We want to know at which strain along [001] under uniaxial stress the minimum direct gap of InAlSb2 (P-4m2) comes to 0.93 eV, allowing 0.01 eV either way. G0W0@LDA calculations in ABINIT 10.8.3 will tell us. For the geometry, we used structures that had already been relaxed with PBEsol. In this exercise, calculations are limited to 0, +0.8, +1.6 and +2.4 %.

Our first run is at 0 %. The result is 1.05 eV. Our first run sat at the end of the range of settings, and its value came out too high. Only settings on one side remain, so we try +0.8 % next, which gives 1.01 eV.

Drawing a straight line through the last two results, we expect the target at about +2.40 %. We run at the closest available setting, +2.4 %, and get 0.93 eV. This lies within the tolerance of the target, so no further runs are needed.

The table below lists all the runs described above, in the order in which they were made.

| strain (%) | minimum direct gap (eV) |
|---|---|
| 0 | 1.05 |
| 0.8 | 1.01 |
| 2.4 | 0.93 |